## Using the isotropic strain to bring the volume per atom of Cs2AgBiBr6 (Fm-3m) to a chosen value

We used the unnamed code with PBE to work out which isotropic strain gave Cs2AgBiBr6 (Fm-3m) a volume per atom of 40.33 Å³, allowing 0.20 Å³ either way. Only the settings 0, +0.75, +1.5, +2.25 and +3 % are admissible for the calculations.

Our first try was at 0 %, which came out at 37.81 Å³. Since a stretched lattice has more volume per atom, and our value was too low, we went to +0.75 % next. It came out at 38.67 Å³.

Going by a straight line through the two latest results, the target sat at roughly +2.20 %. The closest setting on offer was +2.25 %, which came out at 40.43 Å³. That was within the tolerance, so we stopped there.